Problem: find the biaxial strain in the (0001) plane at which the mean nearest-neighbour distance of CoNi2Cu2 (R-3m) reaches 2.440 Å within 0.001 Å. The mean nearest-neighbour distance is calculated with PBEsol in VASP 6.6.1. Calculations are available only at the following settings: -1.5, -1, -0.5 and 0 %.

The search begins at 0 %, where the value obtained is 2.449 Å. It is known that stretching a crystal usually moves its atoms apart. With the present value too high, the next run uses -0.5 % and gives 2.444 Å. From the last two runs a linear estimate gives about -0.90 %, so the next run is at -1 %, the nearest setting to it. It returns 2.440 Å. The result lies within the tolerance, so the search ends here.